**Which strain along the line at right angles to a shortest lattice vector under uniaxial stress gives As2S3 (single layer) the electron affinity I want**

This page records a search for the strain along the line at right angles to a shortest lattice vector under uniaxial stress that brings the electron affinity of As2S3 (single layer) to 3.76 eV (tolerance 0.01 eV), using PBE+D4 in VASP. I used structures that had already been relaxed with PBEsol. The only settings available for runs are -2, -1, 0, +1 and +2 %.

The first run, at +2 %, gives 3.84 eV.
The next run uses 0 % and gives 3.79 eV. I chose it because the first run, made at the extreme setting, gave a result that was too high, so only settings on one side were left.
From a linear estimate over the last two runs, the target should be near -1.2 %. The nearest setting I can use is -1 %: 3.76 eV.
That is close enough to 3.76 eV, so I ended the search here.

The table below lists every run from this page in the order they were done.

| strain (%) | electron affinity (eV) |
|---|---|
| 2 | 3.84 |
| 0 | 3.79 |
| -1 | 3.76 |